### Value of pressure giving a required minimum direct gap for GeSnO3 (Amm2)

Sought: the pressure at which GeSnO3 (Amm2) has a minimum direct gap of 2.503 eV, within 0.040 eV. Calculated with PBE in GPAW. The settings open to calculation are 0, 2.5, 5 and 7.5 GPa, and no others.

A first run at 5 GPa yields 2.788 eV.

Too high. With one run the direction is unknown, so a second run is made at 7.5 GPa: 3.044 eV.

The last two runs, joined by a straight line, put the target at about 2.2 GPa. The run at 2.5 GPa, nearest available, gives 2.524 eV.

This meets the target within the tolerance. The search ends after three runs.